Control of the density of VW2Si3Ge3 (Cm) by biaxial strain in the (001) plane

Calculations with PBEsol in the unnamed code were used to find the biaxial strain in the (001) plane at which VW2Si3Ge3 (Cm) has a density of 10.3 g/cm³, within 0.1 g/cm³. Runs can be performed at -4.5, -3, -1.5 and 0 %, and at no other setting.

The first run, at -3 %, gave 10.1 g/cm³.

So far the result is too low. It is known that stretching a crystal usually lowers its density. The search therefore moves to -4.5 %. There the value is 10.3 g/cm³. This lies within the tolerance of the target value. No further runs are needed.